r2SCAN calculations in the unnamed plane-wave code locate the pressure that gives Si3Ge2SnN8 (Pm) a maximum zone-centre phonon frequency without LO shift of 1057.4 cm⁻¹, within 2.0 cm⁻¹. The available runs cover 0, 5, 10 and 15 GPa and no settings in between.

A first calculation at 5 GPa returns 1040.0 cm⁻¹. With the value too low and only one run done, we test 10 GPa to find the direction. It returns 1057.1 cm⁻¹. That meets the target of 1057.4 cm⁻¹ within the tolerance, and the search stops.